In this example we ask at which biaxial strain in the (111) plane the density of BaSnO3 (cubic perovskite) reaches 7.113 g/cm³, within 0.020 g/cm³. We answer the question with calculations using PBEsol in GPAW 26.7.0. In the present case, a calculation can be run at -2, -1, 0, +1 and +2 % only.

The first run, at 0 %, gives 7.202 g/cm³. Our result is too high, and we use what is known to decide the next step. As stretching a crystal usually lowers its density, the appropriate setting is +2 %. With it we obtain 7.004 g/cm³.

If we draw a straight line through the last two runs, it meets the target at roughly +0.9 %. We therefore take the nearest available setting, +1 %, and obtain 7.103 g/cm³. With this result the target is met within the tolerance. In total the search required three runs.